### Which of the crystals that contain cadmium reaches the wanted band gap?

Among 15 crystals that contain cadmium, we look for a band gap of 0.91 eV, within 0.10 eV. One candidate at a time, r2SCAN calculations in VASP give the band gap.

For each candidate we already know the mean atomic mass, as listed below.

| candidate | structure | mean atomic mass (u) |
|---|---|---|
| Cd2SiGeO6 | P2_1/c | 42.15 |
| Mg3Zn2CdSe3S3 | P31m | 54.10 |
| Zn2CdHg2PbS6 | P1 | 86.99 |
| Zn3CdTe4 | Pm-3m | 102.37 |
| Zn2Cd3Te5 | Imm2 | 110.60 |
| ZnCdSi2As4 | I-4 | 66.71 |
| CdSnS2 | Pmmm | 73.81 |
| Zn4Cd2TeSe2S3 | Cm | 72.34 |
| Cd2TeS | R3m | 96.12 |
| Mg5CdTe6 | Cm | 83.29 |
| Cd3Bi2 | Pn-3m | 151.04 |
| CdPbAs2 | Aem2 | 117.36 |
| CdSn3Te4 | P-43m | 122.37 |
| Cd2SeS | I-42d | 83.96 |
| ZnCd2SeS2 | P3m1 | 72.22 |

Earlier results for crystals that contain cadmium suggest a rule of thumb. If the mean atomic mass is higher, the band gap is mostly smaller, and this steers the search.

We start with ZnCdSi2As4, which gives 1.30 eV. Since the value is too high, we try CdSnS2, which has a higher mean atomic mass (73.81 u). It gives 0.00 eV. From the last two points, a straight line gave about 68.84 u for the mean atomic mass at the target. ZnCd2SeS2, with 72.22 u, was nearest among those left and gave 1.12 eV. This is too high, so we move to a crystal with a higher mean atomic mass: Zn4Cd2TeSe2S3, with 72.34 u. It gives 0.85 eV. The search therefore ends with this crystal as the one we are looking for.